At which strain along [110] under uniaxial stress does FeAl2O4 (spinel) reach a uniaxial stress of 3.834 GPa, within 0.400 GPa? This is answered with PBE calculations in VASP. Only the settings -2, -1, +1 and +2 % are available for calculation.

Run 1 is at -2 % and gives -4.275 GPa. The search has so far given a value that is too low. We used the fact that more stretching needs more tensile stress to choose the next setting. That setting is +1 %. The result is 2.016 GPa.

A straight line through the last two runs reaches the target at about +1.9 %. The nearest available setting is +2 %, which gives 3.997 GPa. The deviation from 3.834 GPa is within the tolerance. In total, the search took three runs.